Tuning the gap between filled and empty levels of BN (P-6m2) by share of B replaced by Au

The target is a gap between filled and empty levels of 5.48 eV for BN (P-6m2), with a tolerance of 0.70 eV. We vary the share of B replaced by Au and compute each setting with DSH in the unnamed plane-wave code. We take the crystal structures as relaxed with r2SCAN+rVV10 and do not relax them again. Runs are possible only at 0, 3.12, 5.56 and 12.5 %, and the search therefore stays within this set.

We begin with a run at 12.5 %. It gives 0.00 eV.

The value from the first run is too low. That run used an extreme setting, so the search moves to the one side left open and tries 3.12 %. The result is 3.20 eV.

We keep the direction and extend it to 0 %. The result is 6.81 eV.

Neither 0 % nor 3.12 % gives a result within the tolerance, although the target of 5.48 eV lies between them and no setting exists in between. The closer of the two is 0 % with 6.81 eV. Drawing a straight line between both results, we estimate 1.1 %.